This section follows a search for the share of Si replaced by Ge that brings the density of CoNi2Si6 (Immm) to 6.2 g/cm³, with a tolerance of 0.1 g/cm³, based on PBE runs in VASP 6.6.1. Runs are available at 0, 33.3, 50, 83.3 and 100 % and at no other settings, which means the setting in question can only be one of these.

The search begins at 100 %, where the result is 7.2 g/cm³. The first run sat at one end of the available settings, and its value came out too high. That left settings on one side only, so the search moved to 83.3 %, which gave 6.9 g/cm³. From a straight line through the last two runs, the target should be reached at about 44 %. The next run is therefore made at 50 %, the nearest setting available, and gives 6.2 g/cm³. This satisfies the tolerance, and the search is complete.